### Matching a wanted band gap among crystals that contain beryllium

Which of 12 crystals that contain beryllium has a band gap of 1.9 eV, give or take 0.1 eV? To answer this, we calculate the band gap of one candidate after another, using r2SCAN in the unnamed plane-wave code. Earlier calculations already give the volume per atom for each candidate, as listed in the following table.

```
candidate	volume per atom (Å³)
BeCu2SiS4 (I-42m)	16.60
BeCu2GeSe4 (I-4)	20.25
BeBr2 (Fm-3m)	22.64
MgBe2Te3 (P3m1)	26.11
Cr3Be (Cu3Au type)	10.60
Be3C2 (R-3m)	6.91
Be5Te (P3)	16.18
Zn7BeO8 (Cm)	11.07
BeSe (zinc blende)	17.19
BeTe (zinc blende)	22.63
BeS (NiAs type)	12.39
BeS (P6_3/mmc)	18.15
```

Earlier results for crystals that contain beryllium show that those with a larger volume per atom mostly have a larger band gap, and we use this to guide the choice of candidates. We begin the search with BeS (P6_3/mmc), obtaining a band gap of 4.4 eV. Because the value is above the target, we look for a smaller volume per atom and take Be3C2 (6.91 Å³). Its result is 0.5 eV. From the last two results, a linear estimate gives a volume per atom of roughly 10.94 Å³. Among the candidates left, Zn7BeO8 is nearest with 11.07 Å³. The result is 1.6 eV. A straight line through the last two results puts the target at a volume per atom of about 12.20 Å³. Of the candidates left, BeS (NiAs type) is closest, at 12.39 Å³. It gives 1.8 eV. The search among the crystals is complete, since this one meets the target of 1.9 eV.